Here 13 crystals of space group F-43m are searched for a transverse speed of sound of 3.243 km/s, within 0.200 km/s. MACE-MPA-0 runs in MACE take them one after another. Candidates and their mean nearest-neighbour distance, from earlier calculations:

| candidate | mean nearest-neighbour distance (Å) |
|---|---|
| KBaNbSnO6 | 2.209 |
| Si7SnC8 | 1.914 |
| CsKSnCl6 | 2.749 |
| BaPbSO6 | 1.915 |
| YTaZnRe | 2.850 |
| MnAlNiSi | 2.459 |
| KSrTaNbO6 | 2.188 |
| MgTi4CdO8 | 2.041 |
| Nb2AlCo | 2.715 |
| MgAl4CdO8 | 1.956 |
| Mg4SiGeO8 | 1.837 |
| Be4TeS7 | 2.130 |
| MnAlCoSi | 2.440 |

Among crystals of space group F-43m, those with a larger mean nearest-neighbour distance mostly have a lower transverse speed of sound, according to earlier results. The choice follows that. To begin, KBaNbSnO6 was calculated. It gives 3.932 km/s. Above target, so MnAlNiSi is chosen for its larger mean nearest-neighbour distance of 2.459 Å. It yields 3.187 km/s. With this result, the crystal sought is identified.